Calculations with PBEsol in GPAW, one candidate at a time, are used to find which of 8 films that contain copper has a work function of 4.67 eV, allowing 0.02 eV. What earlier calculations tell us about the mean nearest-neighbour distance of the candidates is summarised in this table.

| candidate | crystal structure | film | mean nearest-neighbour distance (Å) |
|---|---|---|---|
| Cu3Se2(100) | P-42_1m | 12.5 Å | 2.356 |
| In4CuAu(100) | I422 | 13.6 Å | 2.748 |
| Ca2Cu(010) | Pnma | 4.1 Å | 2.672 |
| ZnAlCu3(001) | – | 8 Å, Zn at the surface | 2.458 |
| Co2Ni2Cu(001) | – | 12 Å, Co at the surface | 2.405 |
| AlCoCu(110) | half-Heusler | 3.9 Å | 2.366 |
| CuSn4(110) | Ccce | 5.5 Å | 2.660 |
| Ni2Cu(100) | I4/mmm | 6.2 Å | 2.386 |

For films that contain copper, previous calculations show that those with a larger mean nearest-neighbour distance usually have a smaller work function, and the search makes use of this trend. To start with, In4CuAu(100) is calculated and gives 4.13 eV. The result falls short, which calls for a crystal with a smaller mean nearest-neighbour distance. The choice falls on CuSn4(110), at 2.660 Å, and the calculation gives 4.35 eV. The value lies below the target. A smaller mean nearest-neighbour distance is needed, and ZnAlCu3(001), with 2.458 Å, gives 4.29 eV. ZnAlCu3(001) breaks the rule of thumb by moving away from the target, so more than the mean nearest-neighbour distance must be at work. The search continues nonetheless. Being too low, the result points towards a smaller mean nearest-neighbour distance, so Ni2Cu(100) is tried next. Its mean nearest-neighbour distance is 2.386 Å, and it yields 4.67 eV. With that, the target of 4.67 eV is met within the tolerance, and the search has found its crystal after four runs.